# The volume per atom of MgZnCd2O4 (Pm) as a function of biaxial strain in the (001) plane

The question considered here is the biaxial strain in the (001) plane at which MgZnCd2O4 (Pm) attains a volume per atom of 14.78 Å³, with a tolerance of 0.03 Å³. Calculations with MACE-MPA-0, carried out in MACE, are used to answer it. Calculations are available only at 0, +1.2, +2.4 and +3.6 %.

Starting at 0 %, the calculation gives 14.38 Å³. The value obtained so far is too low. Since stretching a crystal usually gives it more volume, the next setting is +1.2 %, which gives 14.55 Å³.

A straight line through the last two runs reaches the target at about +2.8 %. The nearest available setting lies at +2.4 %, where the result is 14.71 Å³. The change was in the right direction, though insufficient. Continuing further, a run at +3.6 % gives 14.87 Å³. Between the neighbouring settings +2.4 % and +3.6 % the result passes through 14.78 Å³, but neither setting gives a value within the tolerance. The closest result, 14.71 Å³, belongs to +2.4 %. A linear estimate places the target at about +2.9 %.